At which biaxial strain in the (001) plane does the in-plane stress of AlInP2 (P-4m2) come to -0.5 GPa, within 0.1 GPa? This question is addressed by PBE calculations performed with VASP 6.6.1. Runs are available exclusively at -1, -0.5, +0.5 and +1 %, and no intermediate settings were examined.

At -1 %, the first run returns -1.1 GPa.

The present value is too low. Because more stretching needs more tensile stress, the appropriate next setting is -0.5 %, and this yields -0.5 GPa.

The target is reproduced within the tolerance, and the search terminates at this point.